This search seeks the strain along [111] under uniaxial stress at which the mean nearest-neighbour distance of PbS (rock salt) equals 2.975 Å within 0.001 Å, computed with SCAN in GPAW 26.7.0. The accessible settings are restricted to 0, +1.2, +2.4 and +3.6 %.

The first run, at +1.2 %, gives 2.980 Å. Because stretching a crystal usually moves its atoms apart, a value that is too high points to 0 %. It gives 2.976 Å. This satisfies the tolerance, and the search is complete after two runs.